On finding a specified band gap among crystals that contain nitrogen

This section searches 12 crystals that contain nitrogen for a band gap of 2.281 eV within 0.100 eV, calculating one candidate at a time with r2SCAN in GPAW 26.7.0. Before these calculations, the structures were relaxed with PBEsol. The mean atomic mass of each candidate is already known and is listed in the following table.

| candidate | structure | mean atomic mass (u) |
|---|---|---|
| Al3Ga3PN5 | P1 | 32.6 |
| AlGa3P2N2 | Cmm2 | 40.8 |
| Al2InN3 | Cm | 35.1 |
| Si3N4 | P31c | 20.0 |
| ScAlInN3 | P3m1 | 38.1 |
| Al2GaN3 | P-3m1 | 27.6 |
| Ga3As2N | P3m1 | 62.2 |
| HfTiCN | P4/mmm | 63.1 |
| MgGeN2 | R3m | 31.2 |
| TiSi2GeN4O2 | P1 | 26.5 |
| Y3Al5N8 | Cm | 32.1 |
| ScGa2InN4 | Pm | 44.4 |

The selection relies on a trend found earlier for crystals that contain nitrogen: a higher mean atomic mass mostly accompanies a smaller band gap. Starting with Al2GaN3, one obtains 3.532 eV. The value lies above the target. Choosing a higher mean atomic mass, the next candidate is ScAlInN3 at 38.1 u, giving 2.142 eV. Joining the two most recent results by a straight line indicates a mean atomic mass of about 37.0 u. Among those left, Al2InN3 (35.1 u) lies nearest and gives 2.133 eV. Against the expected tendency, Al2InN3 lies further from the target than the previous candidate. The mean atomic mass is thus not the only factor, and the search goes on. Being below the target, the result points to a crystal with a lower mean atomic mass. For Y3Al5N8, with 32.1 u, the calculation gives 2.334 eV. The crystal sought has thereby been found, after four runs in total.